### Target effective electron mass among crystals that contain oxygen

The aim is to find which of 12 crystals that contain oxygen has an effective electron mass of 0.31 mₑ, within 0.03 mₑ. The effective electron mass is calculated with rev-vdW-DF2 in CP2K 2026.2, one candidate at a time.

From earlier calculations, the candidates have the following band gaps.

\begin{tabular}{lr}
\hline
candidate & band gap (eV) \\
\hline
GeSnO2 (P4/nmm) & 1.1 \\
CaTiO3 (P4mm) & 2.1 \\
Cd4SiGeO8 (P2/m) & 0.6 \\
Lu4Ti3O12 (R-3) & 2.7 \\
BaTiO3 (P4mm) & 1.7 \\
SrTiO3 (cubic perovskite) & 1.8 \\
LaZrNO2 (I2\_12\_12\_1) & 2.2 \\
SrTiO3 (P4mm) & 1.8 \\
ZrWO5 (Pm) & 0.7 \\
ZrHfO4 (C2/m) & 4.1 \\
Rb2O (antifluorite) & 1.4 \\
SrSnO3 (Imma) & 1.4 \\
\hline
\end{tabular}

Earlier results for crystals that contain oxygen show that those with a larger band gap mostly have a larger effective electron mass, which guides the choice. First, Cd4SiGeO8 is calculated: 0.15 mₑ. Since the value falls short of the target, GeSnO2 follows, with a larger band gap (1.1 eV) and a result of 0.31 mₑ. The result meets the target of 0.31 mₑ within tolerance, and the search ends with this crystal after two runs.